The aim here is to find the pressure for which ZrSnPb2O6 (R3m) has a density of 9.19 g/cm³, within 0.02 g/cm³, using LDA calculations in GPAW. Runs are limited to 0, 2.5, 5 and 7.5 GPa, and no intermediate settings are available.

At 0 GPa, the starting point, the result is 8.78 g/cm³. So far the value is too low. It is known that pressure raises the density. The search therefore moves to 2.5 GPa, which gives 8.92 g/cm³.

A straight line through the last two runs reaches the target at about 7.3 GPa. The nearest available setting is 7.5 GPa, which gives 9.19 g/cm³. This agrees with the target of 9.19 g/cm³ within the tolerance, and the search ends after three runs.